Which of these 12 crystals of space group P4/mmm that contain chlorine has a volume per atom of 35.789 Å³, within 0.700 Å³? The volume per atom is calculated for one candidate at a time with PBEsol in SIESTA.

Already known for all candidates is the mean atomic mass, listed below.

```
candidate,mean atomic mass (u)
InHCl2,46.68
Cs2CdPbCl6,79.81
Y2PBr2Cl,67.34
NaSnBr2Cl,67.39
CsKSn2Cl6,62.21
K2CdPbCl6,61.05
Li2ClF,17.08
Cs2ClF,80.07
Cs3RbIBrCl2,95.24
BaSrSbCl,95.54
Na2ClF,25.11
Rb2CdPbCl6,70.32
```

For crystals of space group P4/mmm that contain chlorine, the mean atomic mass and the volume per atom have mostly risen together in earlier results. So we pick candidates with that in mind.

The search opens with CsKSn2Cl6, whose volume per atom is 33.492 Å³. Since the result is too low, we turn to NaSnBr2Cl, which has a higher mean atomic mass (67.39 u). It gives 35.850 Å³. This is the one. No further candidates are needed.